Which of 12 films that contain cadmium has an ionisation energy of 5.83 eV, within 0.05 eV? To answer this, the ionisation energy of one candidate after another is calculated with PBEsol in VASP 6.6.1.

Earlier calculations provide the band gap for every candidate. These values are collected in the following table.

| candidate | crystal structure | film | band gap (eV) |
|---|---|---|---|
| Cd2Hg3Te3Se2(100) | Imm2 | 4.5 Å | 1.359 |
| Cd2PbS3(100) | Imm2 | 6.3 Å | 1.550 |
| Cd3TeSe2(110) | Cmc2_1 | 8.7 Å | 1.524 |
| HgCdTe2(110) | Pmc2_1 | 4.0 Å | 1.319 |
| MgZnCd2S4(010) | Cm | 4.0 Å | 2.783 |
| CdHg4S5(11-20) | R3m | 6.2 Å | 1.010 |
| Mg2CdO3(110) | I4/mmm | 6.7 Å | 1.418 |
| MgCd4Se5(100) | I-4m2 | 8.6 Å | 1.542 |
| ZnCdSeS(11-20) | R3m | 8.1 Å | 1.761 |
| Cd4HgTe4Se(100) | Imm2 | 9.1 Å | 1.216 |
| CdSiN2(11-20) | R3m | 6.3 Å | 0.723 |
| SrCdSnH2(11-20) | P3m1 | 14.2 Å | 0.241 |

Earlier results for films that contain cadmium show that those with a larger band gap mostly have a higher ionisation energy. This trend guides the choice of the next candidate.

The first candidate is Mg2CdO3(110), and its ionisation energy comes out as 4.64 eV. As the result falls short of the target, we turn to a crystal with a larger band gap, namely MgZnCd2S4(010) (2.783 eV), which yields 6.34 eV. The value is above the target. The next candidate therefore has a smaller band gap: ZnCdSeS(11-20), at 1.761 eV, gives 5.87 eV. With a result of 5.87 eV, ZnCdSeS(11-20) meets the target of 5.83 eV. The search took three runs.